Calculations with LDA in Quantum ESPRESSO are used to find which of 13 crystals of three elements has a density of 6.330 g/cm³. Candidates are taken one by one, and a deviation of up to 0.200 g/cm³ is accepted.

The candidates and their known mean atomic masses are as follows.

| candidate | mean atomic mass (u) |
|---|---|
| WClO2 (P4/mmm) | 62.8 |
| Li2AgPd (Heusler) | 57.0 |
| VCoS4 (Cmmm) | 39.7 |
| KMgP (P4/nmm) | 31.5 |
| PbSeO3 (P2_1/m) | 66.8 |
| MgZnO2 (R-3m) | 30.4 |
| CdCu2Pb (Heusler) | 111.7 |
| ZrMoN2 (P-6m2) | 53.8 |
| Ba3CdF8 (Pm-3m) | 56.4 |
| BaTiO3 (R3m) | 46.6 |
| Ga2Fe4Co (R-3m) | 60.3 |
| Li2CdPd (Heusler) | 58.2 |
| KYS2 (R-3m) | 48.0 |

Earlier results for crystals of three elements show that those with a higher mean atomic mass mostly have a higher density. This guides the choice of the next candidate. The first candidate is CdCu2Pb. Its density comes out as 11.053 g/cm³. The result is above the target. A crystal with a lower mean atomic mass is next, PbSeO3 at 66.8 u, and it gives 7.462 g/cm³. By a linear estimate from the last two results, the target lies near a mean atomic mass of 52.6 u. The closest candidate left is ZrMoN2 (53.8 u). It gives 8.505 g/cm³. For ZrMoN2 the value went the wrong way, contrary to the rule of thumb. The mean atomic mass alone does not decide the outcome, and the search continues. Since the value is too high, KMgP is chosen next for its lower mean atomic mass, 31.5 u. It gives 2.236 g/cm³. A straight line through the last two results puts the target at a mean atomic mass of about 46.1 u. Of the remaining candidates, BaTiO3 comes nearest, with 46.6 u, and gives 6.298 g/cm³. This crystal meets the target, which ends the search after five runs.